**Density of Zn4SeS3 (Amm2) tuned by share of Zn replaced by Cd**

The question was at which share of Zn replaced by Cd the density of Zn4SeS3 (Amm2) came to 4.957 g/cm³, within 0.020 g/cm³. This was answered by r2SCAN calculations in the unnamed code. Settings available for the runs: 0, 25, 50, 75 and 100 %. Nothing in between could be run.

Run 1 was made at 0 % and gave 4.458 g/cm³.
The result of the first run, made at an end of the range of settings, was too low. That left only the settings on one side. 25 % was tried next and gave 4.620 g/cm³.
A linear estimate placed the target at about 77 %. The run was made at 75 % instead, as the nearest possible setting, and gave 4.862 g/cm³.
Fitting a straight line to the last two runs gave about 95 %. The closest setting on hand, 100 %, was run next and gave 4.947 g/cm³.
This result was close enough to the target of 4.957 g/cm³, within the tolerance, and the search was finished.